Which of 10 crystals that contain lithium has a volume per atom of 9.558 Å³, within 0.300 Å³? We calculated the volume per atom with MACE-MPA-0 in MACE, one candidate at a time.

The table gives the mean atomic mass, known beforehand for all candidates.

```
candidate    structure  mean atomic mass (u)
Li2MgNb2O7      I4/mmm                 28.00
LiInSnO4        Pmc2_1                 43.50
Li4SiO4            P-1                 13.32
LiNbO3            C2/m                 29.57
Li2Ni3SbO8        R-3m                 31.41
BaLi2MgP2O8        P-3                 26.10
Li2InSbSe4       I-4m2                 70.79
Li2CO3            C2/m                 12.31
Li4CdAu2Sn         R3m                 81.60
Li3AsO4         Pmn2_1                 19.97
```

For crystals that contain lithium, earlier results show that the volume per atom is mostly larger where the mean atomic mass is higher. The search made use of this. Li2Ni3SbO8 was calculated first. It gives 10.444 Å³. To lower the result, we chose BaLi2MgP2O8, whose mean atomic mass is lower (26.10 u). This gives 11.557 Å³. With BaLi2MgP2O8, the value moved away from the target. The mean atomic mass is therefore not all that matters, and we continued the search. To lower the result, we chose Li4SiO4, whose mean atomic mass is lower (13.32 u). This gives 9.611 Å³. This crystal meets the target of 9.558 Å³, and the search ends.